## Screening crystals of four elements by transverse speed of sound

Question: which of 10 crystals of four elements has a transverse speed of sound of 3.47 km/s, within 0.10 km/s? We calculate the transverse speed of sound one candidate at a time, using MACE-MPA-0 in MACE 0.3.16. The table below shows the volume per atom for each candidate. These values come from earlier calculations.

| candidate | structure | volume per atom (Å³) |
|---|---|---|
| VTl3SeS3 | R3m | 27.9 |
| HfCrAlN3 | I4mm | 9.9 |
| MnCoTeSe | P3m1 | 18.7 |
| AlGaB2N4 | P-42m | 8.3 |
| PdWMoSi3 | Amm2 | 14.0 |
| ZrHfVN3 | P-3m1 | 10.9 |
| YNbSi2O8 | I-4m2 | 11.5 |
| NaSrIn3P4 | P-43m | 28.4 |
| ZrTaSiC | P4/mmm | 15.1 |
| Al4GeSb2Te | I-42m | 28.6 |

For crystals of four elements, earlier results link volume per atom and transverse speed of sound. As the volume per atom rises, the transverse speed of sound usually falls. The choice follows that link.

The search begins with AlGaB2N4, which gives 5.62 km/s.

Above target. The next choice is MnCoTeSe, with a larger volume per atom of 18.7 Å³. Its result is 1.97 km/s.

Drawing a straight line through the last two results gives a volume per atom of about 14.4 Å³. We pick PdWMoSi3, whose volume per atom of 14.0 Å³ is closest. It gives 2.85 km/s.

A linear estimate from the last two points suggests a volume per atom near 10.7 Å³. The closest remaining crystal is ZrHfVN3, at 10.9 Å³. The result is 3.51 km/s.

This is the crystal the search was after. It took four runs to find it.